The goal is a mean nearest-neighbour distance of 2.2385 Å for BaZr2SnO6 (P4/mmm), within 0.0020 Å. We change the pressure and calculate the mean nearest-neighbour distance with PBEsol, using VASP. You can run the calculation at 0, 2, 4 and 8 GPa, but at no other setting.

First we calculate at 0 GPa. This gives 2.2459 Å. The current value is too high. Because pressure usually brings the atoms closer together, the next setting is 2 GPa. This run gives 2.2373 Å. That meets the target of 2.2385 Å. No more runs are needed. By interpolation between the runs, the value 2.2385 Å lies at about 1.72 GPa.